This search covers 12 crystals of space group I4/m. It seeks an electronic permittivity of 6.376 (tolerance 0.100) and calculates it with PBEsol in VASP for one candidate at a time.

For each candidate, the band gap from earlier calculations is as follows.

```
candidate	band gap (eV)
Ca2ZnWO6	2.957
Ca2TaGaO6	4.325
HfTiPb2O6	2.124
Sr2TaAlO6	3.587
Sr2ScVO6	1.408
Sc4InN5	0.898
Mg2HfTiO6	2.582
Ca2TiSnO6	3.147
Sr2HfSnO6	4.137
Sr2HfTiO6	2.718
YAl4N5	2.338
Mg4ZnO5	3.240
```

Earlier results for crystals of space group I4/m show that those with a larger band gap mostly have a lower electronic permittivity. This guides the choice here.

For Sr2ScVO6, the first candidate, the result is 6.548. That is too high, so a crystal with a larger band gap is next: HfTiPb2O6, at 2.124 eV. It gives 7.437. The result for HfTiPb2O6 moved away from the target, against the rule of thumb. Band gap is not all that counts. The search goes on. Since the result is above the target, I chose a crystal with a larger band gap, namely Sr2HfTiO6 (2.718 eV), which gave 5.252. Joining the last two results by a straight line points to a band gap of about 2.412 eV. Among the rest, YAl4N5, at 2.338 eV, is closest. Its result is 6.380. With this result the search is complete: this crystal meets 6.376.